Among 12 crystals that contain calcium, one with an effective hole mass of 2.02 mₑ, to within 0.07 mₑ, is sought. Each candidate is calculated in turn with r2SCAN in the unnamed plane-wave code. The following values of band gap come from earlier calculations on the candidates.

| candidate | band gap (eV) |
|---|---|
| SrCaCd4As4 (C2/m) | 0.695 |
| Ca3VO4 (Pm-3m) | 2.524 |
| Ca3SnSe4 (Pmmm) | 1.369 |
| Ca2ScBiO6 (R-3) | 2.876 |
| CaMgO4 (P2_1/c) | 4.155 |
| Ca2LiMg2B3N6 (Fmmm) | 2.553 |
| SrCaZr2O6 (Cmmm) | 3.837 |
| CaTi2PbO6 (P4mm) | 2.361 |
| Ca3Zr2HfN6 (C2/m) | 0.837 |
| Ca3GeS (Pnma) | 0.927 |
| SrCa2O3 (Immm) | 3.377 |
| Ba2SrCaLi4Bi4 (C2/m) | 0.680 |

Earlier data on crystals that contain calcium show that the effective hole mass is mostly larger where the band gap is larger. This holds for crystals that contain calcium and directs the search.

1. For Ba2SrCaLi4Bi4, the first candidate, the effective hole mass comes out as 0.15 mₑ.
2. The target lies above this value, so Ca2ScBiO6, at a larger band gap of 2.876 eV, is calculated next: 1.39 mₑ.
3. A straight line through the last two points suggests a band gap of about 3.992 eV, so SrCaZr2O6, with 3.837 eV, is next. It gives 1.28 mₑ.
4. Contrary to the rule, SrCaZr2O6 leads away from the target. The band gap alone does not decide the outcome, and the search continues. Since the value is below the target, CaMgO4 is chosen for its larger band gap of 4.155 eV. Its result is 2.02 mₑ.

This is the crystal sought. The search took four runs.